### Selecting one of the crystals that contain gold by its maximum zone-centre phonon frequency without LO shift

Among 13 crystals that contain gold, one is sought whose maximum zone-centre phonon frequency without LO shift lies within 20.0 cm⁻¹ of 216.8 cm⁻¹. Each candidate is calculated in turn with PW91 in SIESTA.

The table below lists the mean nearest-neighbour distance of each candidate, taken from earlier calculations.

```
candidate   structure  mean nearest-neighbour distance (Å)
Ni3AuSn4         P2/m                                2.594
InAu2        P6_3/mmc                                2.829
InAuP2          P-4m2                                2.488
Cs2AuPtH6       Fm-3m                                2.072
LiAu        CsCl type                                2.706
Au5Bi             R32                                2.948
Au4NF           P-43m                                2.038
AuPd3      Cu3Au type                                2.827
ScAu2          I4/mmm                                2.884
Cu3AuSn4         C2/m                                2.637
Ag3Au      Cu3Au type                                2.946
Au5Sb             R32                                2.949
TiAu        CsCl type                                2.831
```

Among crystals that contain gold, earlier calculations indicate that a larger mean nearest-neighbour distance usually goes with a lower maximum zone-centre phonon frequency without LO shift, and the search is guided accordingly.

The search starts with InAuP2, which gives 334.2 cm⁻¹.

Too high. Moving to a larger mean nearest-neighbour distance, the search takes Ni3AuSn4, whose mean nearest-neighbour distance is 2.594 Å, and obtains 258.0 cm⁻¹.

Estimate (straight line through the last two results): mean nearest-neighbour distance about 2.651 Å. Nearest remaining: Cu3AuSn4 (2.637 Å). Result: 220.6 cm⁻¹.

That identifies the crystal in question, and the search stops here.